We want the biaxial strain in the (100) plane at which Hf2TiCrN4 (Pmm2) has a maximum atomic spin moment of 1.65 μB, to within 0.01 μB. The runs below use LDA in Quantum ESPRESSO. The structures used here were first relaxed with PBEsol. The tabulated values were then calculated on those fixed structures. Only the settings -1.6, -0.8, 0, +0.8 and +1.6 % can be used here, so any value in between has to be judged from these runs.

A first calculation at 0 % returns 1.76 μB.

Too high. One run is not enough to know which way to go, so the next run is at +0.8 %. It gives 1.81 μB.

Drawing a straight line through the last two results, the target falls at about −1.76 %. The nearest setting we can use is −1.6 %. It gives 1.65 μB.

This is acceptably close to the target of 1.65 μB, so the search is complete.